The target was a volume per atom of 9.662 Å³ for ZnNi4O5 (Immm), within 0.010 Å³, reached by varying the biaxial strain in the (001) plane. The calculations used PBE in VASP 6.6.1. Runs were possible only at 0, +1, +2 and +3 %.

The search started at 0 %, which gave 9.576 Å³. It is known that stretching a crystal usually gives it more volume. Because the current value was too low, +1 % was chosen next. It gave 9.667 Å³. As this lay within the tolerance, the search stopped here, having used two runs.